Among 10 crystals of space group Cm that contain nitrogen, one is sought whose density equals 4.154 g/cm³ to within 0.200 g/cm³. Candidates are calculated in turn with PBE+D3(BJ), using VASP.

The candidates, together with their known mean atomic mass, are as follows:

| candidate | mean atomic mass (u) |
|---|---|
| GaB3Sb2N2 | 47 |
| AlB5P3N3 | 18 |
| Al2GaB3N6 | 20 |
| InB7P2N6 | 21 |
| SbPN2Cl4 | 40 |
| B2PN | 17 |
| InBPN | 43 |
| InBBiN | 87 |
| NbWBr2N2 | 77 |
| AlB5P2N4 | 17 |

Earlier results for crystals of space group Cm that contain nitrogen show that those with a higher mean atomic mass mostly have a higher density. This guides the choice of candidates.

The first candidate is InBBiN, for which the density comes out as 7.642 g/cm³. This is too high, so a crystal with a lower mean atomic mass is taken next: InBPN, whose mean atomic mass is 43 u. It gives 4.411 g/cm³. The last two results, joined by a straight line, suggest a mean atomic mass of about 40 u. Among the candidates not yet calculated, SbPN2Cl4 (40 u) is closest. It gives 2.714 g/cm³. The search ends without a match. From the results so far and the rule that guided the search, the wanted crystal should have a mean atomic mass between 40 u and 43 u. None of the untried candidates falls in that range. The closest result was that of InBPN, at 4.411 g/cm³.